Search among films with (10-10) faces that contain titanium for a target density of states near the Fermi level

Sought: a crystal among 9 films with (10-10) faces that contain titanium whose density of states near the Fermi level is 1.57 states/eV per atom, within 0.03 states/eV per atom. The density of states near the Fermi level is obtained with PBE in Quantum ESPRESSO 7.5, for one candidate at a time. For each candidate, the mean nearest-neighbour distance had already been calculated. These values are collected in the table below.

```json
[
  {"candidate": "Ti3CN2(10-10)", "crystal structure": "P-3m1", "film": "7.9 Å", "mean nearest-neighbour distance (Å)": 1.9855},
  {"candidate": "Ti4Co(10-10)", "crystal structure": "–", "film": "13 Å, Co at the surface", "mean nearest-neighbour distance (Å)": 2.5963},
  {"candidate": "TiFeS2(10-10)", "crystal structure": "P-3m1", "film": "5.8 Å", "mean nearest-neighbour distance (Å)": 2.3793},
  {"candidate": "Ti2CN(10-10)", "crystal structure": "R-3m", "film": "5.2 Å", "mean nearest-neighbour distance (Å)": 1.9535},
  {"candidate": "Ti(10-10)", "crystal structure": "–", "film": "13 Å, Ti at the surface", "mean nearest-neighbour distance (Å)": 2.8460},
  {"candidate": "Ti3Al(10-10)", "crystal structure": "–", "film": "11 Å, Al at the surface", "mean nearest-neighbour distance (Å)": 2.6370},
  {"candidate": "ZrTi2N3(10-10)", "crystal structure": "P-3m1", "film": "10.7 Å", "mean nearest-neighbour distance (Å)": 2.0579},
  {"candidate": "Ti4Ag(10-10)", "crystal structure": "–", "film": "13 Å, Ag at the surface", "mean nearest-neighbour distance (Å)": 2.8420},
  {"candidate": "TiMoN2(10-10)", "crystal structure": "P-3m1", "film": "5.0 Å", "mean nearest-neighbour distance (Å)": 2.0451}
]
```

A trend known from earlier results for films with (10-10) faces that contain titanium was used: a larger mean nearest-neighbour distance mostly goes with a higher density of states near the Fermi level.

Ti3Al(10-10) is calculated first. A density of states near the Fermi level of 1.12 states/eV per atom is obtained. The last value lies below the target. Moving to a larger mean nearest-neighbour distance, Ti(10-10) (2.8460 Å) is calculated, and 1.57 states/eV per atom is obtained. The target of 1.57 states/eV per atom is matched within the tolerance by this crystal, and the search was closed after two runs.